**Search for the share of In replaced by Ga that gives InAs (rock salt) a target lattice parameter a**

At which share of In replaced by Ga does InAs (rock salt) have a lattice parameter a of 5.689 Å? A deviation of up to 0.020 Å is accepted. The search uses r2SCAN calculations run in VASP. Calculations can be performed at 0, 25, 50, 75 and 100 % and at no other setting.

The first setting is 25 %. It yields 5.609 Å.

This is below the target. A second point is needed to see the trend. It is taken at 50 % and gives 5.527 Å.

A linear estimate from the last two runs gives about 1 %. The closest setting available is 0 %. The run there gives 5.684 Å.

The target of 5.689 Å is met within the tolerance. The search stops here.